Which share of W replaced by V gives ReW6 (C2/m) the right lattice parameter a

At which share of W replaced by V does ReW6 (C2/m) reach a lattice parameter a of 17.9800 Å, within 0.0080 Å? We answer that by running r2SCAN calculations in the unnamed code. The runs are limited to 0, 4.17, 8.33 and 16.67 %, with nothing in between.

Our first run is at 4.17 %, and it comes out at 18.0821 Å. The value is above the target, but one run doesn't tell us which way to move. At 16.67 % we get 17.9771 Å. That's within the tolerance of the target, so we can stop here. For the record, interpolation between the runs puts exactly 17.9800 Å at about 16.32 %.